I searched for the biaxial strain in the (0001) plane that gives Mg3Au (P6_3/mmc) a mean nearest-neighbour distance of 2.7202 Å, accepting a deviation of 0.0010 Å. All runs used PBEsol with GPAW. The available settings are limited to -1.6, -0.8, 0, +0.8 and +1.6 %, so the answer has to be taken from among these.

At 0 %, the calculation gives 2.7261 Å. At this point the result is too high. It is known that stretching a crystal usually moves its atoms apart, so the search moves to -1.6 %. This gives 2.7154 Å. A straight line through the last two runs reaches the target at about -0.88 %. The nearest available setting is -0.8 %, which gave 2.7206 Å. The result is within the tolerance, which ends the search after three runs.